Among 11 crystals of space group P-6m2 that contain tin, I looked for one with a bulk modulus of 84.65 GPa, within 3.00 GPa, calculating the bulk modulus with PET-OMAD-S in UPET for one candidate at a time. Earlier calculations provide the volume per atom for all of the candidates, which I list here.

```
candidate,volume per atom (Å³)
InAu2Sn,22.059
PdPtSnBi,21.099
Sn2SbI,32.690
Au2SnBi,23.860
Sn2SbBr,30.836
La2Cu2SnPb,24.102
Li2AgAuSn2,18.982
Sn2SbCl,29.438
Zr4AlSn,20.718
Pt2SnBi,21.299
SiSn,26.885
```

Among crystals of space group P-6m2 that contain tin, a larger volume per atom has mostly gone together with a lower bulk modulus in earlier results, and this guided the search.

I began with SiSn, whose bulk modulus came out as 57.05 GPa. The result being too low, the next candidate was InAu2Sn, which has a smaller volume per atom (22.059 Å³). It gave 85.50 GPa. The search can stop here, as this crystal matches the target value, 84.65 GPa.